Among 12 films with (100) faces, which one has an ionisation energy of 6.4 eV, within 0.1 eV? Calculations with r2SCAN in the unnamed plane-wave code check one candidate at a time.

Each candidate has a known mean nearest-neighbour distance from earlier calculations. See the table.

```
candidate	crystal structure	film	mean nearest-neighbour distance (Å)
Mg2Zn2HgSe5(100)	I-4m2	8.3 Å	2.4669
BaY2NiO5(100)	Immm	3.7 Å	2.1683
HfO2(100)	P4_2/nmc	3.5 Å	1.9823
ScPO4(100)	I-4	11.4 Å	1.5924
MgZn2Te3(100)	Imm2	6.5 Å	2.6273
Sr2MgSb2(100)	Cmc2_1	4.7 Å	2.9512
InAg2BS4(100)	I-4	8.3 Å	2.1177
Ba6Sr5Ca4S15(100)	–	11 Å, Ca at the surface	2.9233
Ag2HgSiTe4(100)	I-42m	6.3 Å	2.5713
GaIn3Te4(100)	I-42m	4.1 Å	2.8960
Ba2PdO3(100)	Immm	7.7 Å	2.1745
SrAlGaSe4(100)	P4/nbm	15.3 Å	2.5185
```

Earlier results for films with (100) faces show that a larger mean nearest-neighbour distance mostly goes with a lower ionisation energy. We use this to choose.

The calculation for Ba2PdO3(100) comes first. It gives an ionisation energy of 1.8 eV.

The result is below the target. We pick a crystal with a smaller mean nearest-neighbour distance. This is ScPO4(100), at 1.5924 Å. It gives 6.7 eV.

Above the target. The next candidate, HfO2(100), has a larger mean nearest-neighbour distance of 1.9823 Å. It gives 6.4 eV.

This crystal fits. The search stops here.